Which of 10 crystals of three elements has a band gap of 2.28 eV, within 0.10 eV, is examined here with rSCAN in VASP, the band gap being calculated for one candidate at a time.

As a starting point, the mean nearest-neighbour distance of each candidate, as determined in earlier calculations, is shown below.

| candidate | mean nearest-neighbour distance (Å) |
|---|---|
| Al10WMo (P312) | 2.733 |
| Cs2CO3 (P6_3/mcm) | 1.908 |
| LiGa2Rh (Heusler) | 2.599 |
| SrSi2Ge2 (P-3m1) | 2.606 |
| Si4Sn5C7 (P3m1) | 2.035 |
| TiSO5 (Pnma) | 1.551 |
| HfSnS4 (Cmmm) | 2.503 |
| GaAlP2 (Pmc2_1) | 2.359 |
| HfTiO4 (Pmmm) | 1.998 |
| Hf2SnO6 (Immm) | 2.174 |

Earlier results indicate that, within crystals of three elements, the band gap mostly falls as the mean nearest-neighbour distance rises: those with a larger mean nearest-neighbour distance have a smaller band gap. The search was directed on this basis. The search is begun with LiGa2Rh, giving 0.00 eV. This result is too low, so a crystal with a smaller mean nearest-neighbour distance is taken next: Si4Sn5C7, with a mean nearest-neighbour distance of 2.035 Å. It gives 0.00 eV. To raise the result, a crystal with a smaller mean nearest-neighbour distance is selected: TiSO5 (1.551 Å). Its calculation yields 2.56 eV. The value is too high, and Cs2CO3, having a larger mean nearest-neighbour distance of 1.908 Å, is therefore examined. It gives 3.76 eV. The value for Cs2CO3 does not follow the rule of thumb and lies further from the target. Other factors besides the mean nearest-neighbour distance must therefore play a role, and the search goes on. To lower the result, a crystal with a larger mean nearest-neighbour distance is selected: HfTiO4 (1.998 Å). Its calculation yields 2.26 eV. This crystal is therefore the one that was sought, and the search was concluded after five runs.